For TiS2 (Fd-3m), which biaxial strain in the (001) plane gives a volume per atom of 20.309 Å³? Within 0.030 Å³ is close enough. Calculations with PBE in SIESTA will tell. Calculations can be run at 0, +0.75, +1.5 and +2.25 %, and at no other setting.

A first calculation at 0 % gives 19.800 Å³. The result so far is too low. Physics gives a guide here: stretching a crystal usually gives it more volume. Following it, we choose +1.5 % and obtain 20.142 Å³. A straight line through the last two runs reaches the target at about +2.23 %. The nearest setting available is +2.25 %. It gives 20.309 Å³. The target is met, so the search finishes.